Objective: a volume per atom of 20.00 Å³ ± 0.10 Å³ for AlP (zinc blende), reached by adjusting the share of P replaced by As. Method: PBEsol+D3(BJ), run in VASP 6.6.1. The search is confined to 0, 25, 50, 75 and 100 %, since runs are possible at these settings only.

At 50 %, the first calculation yields 21.11 Å³. The result lies above the target. A second run at 75 % is made to find the direction and yields 21.70 Å³.

By a linear estimate the target lies at about 3 %. The nearest setting, 0 %, is run next and gives 19.99 Å³. The search ends at 0 %, where the value is 19.99 Å³. Three runs were needed.

For reference, the following table gives every run made so far, in chronological order.

| share replaced (%) | volume per atom (Å³) |
|---|---|
| 50 | 21.11 |
| 75 | 21.70 |
| 0 | 19.99 |